I looked for an elastic constant C11 of 302.11 GPa, within 9.00 GPa, among 10 crystals with the wurtzite structure. Each candidate was calculated in turn, using CHGNet 0.3.0 in the chgnet package.

The table lists the volume per atom of every candidate. These values come from earlier calculations.

| candidate | volume per atom (Å³) |
|---|---|
| CdO | 17.101 |
| AlN | 10.625 |
| WN | 11.890 |
| GaN | 11.674 |
| GaP | 20.821 |
| InN | 16.094 |
| ZnS | 20.282 |
| BP | 11.692 |
| ZnSe | 23.720 |
| CuCl | 19.702 |

For crystals with the wurtzite structure, earlier results show a clear trend. A larger volume per atom usually means a lower elastic constant C11. So I picked candidates with that in mind.

I started with CuCl, which gave 79.61 GPa. That falls short. A crystal with a smaller volume per atom should help, so I ran GaN, whose volume per atom is 11.674 Å³. It gave 320.44 GPa. A straight line through the two latest results hits the target at a volume per atom of about 12.285 Å³. The best match left is WN, at 11.890 Å³, and it gave 306.53 GPa. WN hits the target at 306.53 GPa, after three runs.